Finding the biaxial strain in the (001) plane that gives TiNbMo2 (Imm2) a chosen density

Let's find the biaxial strain in the (001) plane at which the density of TiNbMo2 (Imm2) hits 8.53 g/cm³, within 0.01 g/cm³. We use VASP with PBEsol for each run. The list of possible settings is short: 0, +0.8, +1.6 and +2.4 %. Nothing outside that list can be run.

The first run is at 0 %, and it gives 8.70 g/cm³. The value so far is too high. We know that stretching a crystal usually lowers its density, so the next setting should be on the side this points to. That is +0.8 %, and it gives 8.64 g/cm³. Putting a straight line through the last two results puts the target at roughly +2.27 %. The closest setting is +2.4 %, and there we get 8.53 g/cm³. This result is close enough to the target of 8.53 g/cm³, which ends the search.